This entry identifies which of 8 crystals with the half-Heusler structure that contain oxygen has a lattice parameter a of 6.090 Å, within 0.020 Å. It calculates the lattice parameter a for one candidate at a time with MACE-MPA-0 in MACE 0.3.16. For every candidate, the mean atomic mass is already known and appears in the table.

```
candidate  mean atomic mass (u)
KAgO                         54
ZrSeO                        62
CeTeO                        95
KNaO                         26
ZrSO                         46
ZrTeO                        78
CeSeO                        78
CeSO                         63
```

Among crystals with the half-Heusler structure that contain oxygen, a higher mean atomic mass mostly goes with a larger lattice parameter a, according to earlier results. The search uses this to choose candidates.

Starting with ZrSeO, the search obtains 6.041 Å. Since the value lies below the target, the search picks CeSO, whose mean atomic mass of 63 u is higher. It gives 6.087 Å. This matches the target of 6.090 Å, and the search ends after two runs.